The task is to find, among 10 crystals of space group P4/mmm, a crystal whose maximum zone-centre phonon frequency without LO shift is 221.3 cm⁻¹, to within 50.0 cm⁻¹. Each candidate is calculated in turn with rev-vdW-DF2 in CP2K.

The table below lists the mean nearest-neighbour distance of each candidate, taken from earlier calculations.

```
candidate,mean nearest-neighbour distance (Å)
SiH2Se,1.871
K2PdCl4,2.589
CaYSbS,2.982
K3BaSe2I,3.357
ZrHfC2,2.336
SiH2S,1.807
TiAl,2.811
K3BaSe2Br,3.278
CuAu,2.727
K3BaSe2Cl,3.219
```

Since earlier results for crystals of space group P4/mmm show that a larger mean nearest-neighbour distance mostly goes with a lower maximum zone-centre phonon frequency without LO shift, we can use the mean nearest-neighbour distance to guide the choice.

The search starts with K2PdCl4, which gives 320.7 cm⁻¹. This is too high, so a crystal with a larger mean nearest-neighbour distance comes next: CuAu, with 2.727 Å. It gives 204.1 cm⁻¹. This crystal therefore meets the target, and the search stops after two runs.